# The bulk modulus of crystals of two elements: a screening for a target value

Which of 13 crystals of two elements has a bulk modulus of 141.82 GPa, within 6.00 GPa? Calculations with SCAN in VASP 6.6.1 are run for one candidate at a time. For each candidate, earlier calculations provide the volume per atom. They are summarised below.

```
candidate           volume per atom (Å³)
CuPd (CsCl type)                   13.04
InAs (wurtzite)                    28.25
CoSi2 (fluorite)                   12.40
HfRu (CsCl type)                   16.43
HgSe (zinc blende)                 29.12
InN (rock salt)                    12.58
ZnSe (zinc blende)                 22.45
GaAu3 (Cu3Au type)                 16.69
GaAs (zinc blende)                 22.74
ZnO (zinc blende)                  11.79
SiGe (zinc blende)                 21.33
CaF2 (fluorite)                    13.26
CsI (rock salt)                    58.34
```

Earlier work on crystals of two elements links the volume per atom to the bulk modulus inversely. Where the volume per atom is larger, the bulk modulus mostly falls. This guides the selection.

HfRu is calculated first. The result is 217.12 GPa.

The result is above the target. Moving to a larger volume per atom leads to HgSe, whose volume per atom is 29.12 Å³. The calculation gives 50.83 GPa.

Drawing a straight line through the two latest results gives a volume per atom of roughly 22.18 Å³. Among those left, ZnSe lies nearest, at 22.45 Å³. It yields 67.66 GPa.

This result is too low. A crystal with a smaller volume per atom is taken next. This is GaAu3, with a volume per atom of 16.69 Å³, and it gives 145.01 GPa.

This crystal meets the target of 141.82 GPa within the tolerance. Four runs were needed in total.